Pressure as a control of the volume per atom in Ti2MnFeO6 (R3)

Using PBEsol in the unnamed code, we search for the pressure at which Ti2MnFeO6 (R3) has a volume per atom of 9.89 Å³, to within 0.01 Å³. Calculations are available only at 0, 1.5, 3 and 4.5 GPa.

A first run at 0 GPa returns 10.13 Å³.

It is known that pressure lowers the volume per atom. As the result was too high, the search moved to 1.5 GPa and obtained 10.04 Å³.

From the last two runs, a linear estimate puts the target at about 4.0 GPa. The closest available setting is 4.5 GPa, which gives 9.89 Å³.

The search ends at 4.5 GPa, where the result, 9.89 Å³, agrees with 9.89 Å³ within the tolerance.